Finding the pressure at which InSe (P6_3/mmc) reaches a given density

For InSe (P6_3/mmc), a density of 5.413 g/cm³ is wanted, with a tolerance of 0.020 g/cm³. The pressure is changed from run to run, and the density is calculated each time with rev-vdW-DF2 in VASP. For this question, the settings at which runs can be carried out are 0, 0.5, 1 and 2 GPa, and no others.

First, the calculation is run at 0 GPa, giving 5.349 g/cm³. A value that is too low has been obtained. As pressure raises the density, the next run is made at 1 GPa. This run yields 5.544 g/cm³.

The next setting is found with a straight line through the last two runs, which meets the target at about 0.33 GPa. At 0.5 GPa, the nearest setting available, a value of 5.452 g/cm³ is obtained. The target of 5.413 g/cm³ lies between the results for the neighbouring settings 0 GPa and 0.5 GPa, but neither result is within the tolerance. No setting meets the target. The closest is 0.5 GPa, with 5.452 g/cm³. A straight line between the two results reaches the target at about 0.31 GPa.